For Au (fcc), the pressure is sought at which the product of resistivity and mean free path comes to 8.035 ×10⁻¹⁶ Ω m², with a tolerance of 0.020 ×10⁻¹⁶ Ω m². The runs are PBEsol calculations performed in Quantum ESPRESSO. The set of settings at which runs are possible is limited to 0, 4, 8, 12 and 16 GPa.

A first calculation at 0 GPa gives 8.337 ×10⁻¹⁶ Ω m². The search began at an extreme of the available settings. The value obtained there was too high, which leaves only settings on one side. Of these, 4 GPa is taken next and gives 8.232 ×10⁻¹⁶ Ω m².

A straight line through the last two runs reaches the target at about 11.5 GPa. The nearest available setting, 12 GPa, gives 8.045 ×10⁻¹⁶ Ω m². With this result inside the tolerance, the search ends.